The target is a minimum direct gap of 2.707 eV, within 0.100 eV, among 8 crystals of space group I4mm. The minimum direct gap is obtained for one candidate at a time from HSE06 calculations in VASP 6.6.1. The calculations were performed on structures relaxed beforehand with PBE. The following table gives the mean atomic mass of every candidate, which is known in advance.

```
candidate,mean atomic mass (u)
Pb5Te3SeS,153.0
Sr2ScS3F,47.9
Ba4ZrHf2TiO12,61.9
Sn2Pb3Te3Se2,140.0
Ge5Te3SeS,85.7
Sn5Te3SeS,108.7
Na6PbO5,35.4
BaTi2SnO6,44.8
```

Earlier results for crystals of space group I4mm show that those with a higher mean atomic mass mostly have a smaller minimum direct gap. This guides the choice of candidates. The first candidate is Ba4ZrHf2TiO12, whose minimum direct gap comes out as 4.205 eV. As the value exceeds the target, the next candidate is chosen with a higher mean atomic mass. This is Sn5Te3SeS (108.7 u), which yields 0.274 eV. A straight line through the last two results puts the target at a mean atomic mass of about 79.7 u. Of those left, Ge5Te3SeS comes nearest (85.7 u), and it gives 0.683 eV. The search ends here without a match. Taken together with the guiding rule, the results so far place the mean atomic mass of the wanted crystal between 61.9 u and 85.7 u, yet none of the untried candidates falls in this interval. The closest result, obtained after three runs, was that of Ba4ZrHf2TiO12, at 4.205 eV.